Runs with PBEsol in CP2K 2026.2 were carried out on AlInSbAs (Pmm2) to find the biaxial strain in the (001) plane that gives a mean nearest-neighbour distance of 2.5997 Å, within 0.0009 Å. Only the settings -1, -0.5, 0, +0.5 and +1 % are available for the runs.

A first run was made at 0 %, giving 2.6046 Å. Because stretching a crystal usually moves its atoms apart, a value that is too high indicates on which side the next setting should lie. The run is therefore made with −1 %. It gives 2.5954 Å.

According to a straight line through the last two points, the target lies at about −0.53 %. A run at the nearest setting, −0.5 %, yielded 2.6000 Å. The result lies within the tolerance of the target, and no further runs are made. In total, three runs were required.